### Finding the biaxial strain in the (001) plane at which Sn2SeS (Pmm2) has the wanted strain normal to the plane

The question for Sn2SeS (Pmm2) is at which biaxial strain in the (001) plane its strain normal to the plane reaches 0.89 %, within 0.20 %. We answer it with PBE calculations in SIESTA 5.4.2. Only the settings -2, -1, +1 and +2 % are available for runs.

The first run, at +2 %, gives -1.52 %. Our current value was too low. Physics helps here: a crystal that is stretched in a plane usually gets thinner across it. That fixes the side of the next setting, -1 %, and the run there gave 0.83 %. That result falls inside the tolerance, and the search ends after two runs.